Sought here is a crystal among 14 crystals of the CsCl type with a maximum zone-centre phonon frequency without LO shift of 144.2 cm⁻¹, within 6.0 cm⁻¹. Values come from LDA in GPAW 26.7.0, one candidate at a time. The table below lists the mean atomic mass of each candidate, which is already known.

| candidate | mean atomic mass (u) |
|---|---|
| HfZn | 121.9 |
| ZnCo | 62.2 |
| ZrZn | 78.3 |
| ZnCu | 64.5 |
| CuPd | 85.0 |
| AlNi | 42.8 |
| YRh | 95.9 |
| ZnAg | 86.6 |
| ScAl | 36.0 |
| LaZn | 102.1 |
| LiMg | 15.6 |
| ZnAu | 131.2 |
| GaRh | 86.3 |
| YMg | 56.6 |

Guiding the choice is a trend from earlier results for crystals of the CsCl type: those with a higher mean atomic mass mostly have a lower maximum zone-centre phonon frequency without LO shift.

For AlNi, the first candidate, the maximum zone-centre phonon frequency without LO shift is 308.9 cm⁻¹.

Since the result exceeds the target, ZnAu follows, with a higher mean atomic mass of 131.2 u, and yields 148.6 cm⁻¹.

With a result matching 144.2 cm⁻¹, this crystal is the one looked for. It took two runs.